At which biaxial strain in the (110) plane does the mean nearest-neighbour distance of BaZrO3 (cubic perovskite) reach 2.260 Å, within 0.003 Å? Calculations with PET-OMAD-S in UPET can answer this. Runs were possible at a fixed set of settings only. These were -1.6, -0.8, 0, +0.8 and +1.6 %.

The search begins at 0 %, with a result of 2.265 Å. The current value is too high. Here the physics helps, since stretching a crystal usually moves its atoms apart. The next setting is therefore −0.8 %. It gives 2.252 Å. Between −0.8 % and 0 % there are no other settings to try. Their results fall on either side of 2.260 Å, but neither is close enough. The nearer one is 0 %, which gives 2.265 Å. A straight line between the two results crosses the target at about −0.31 %.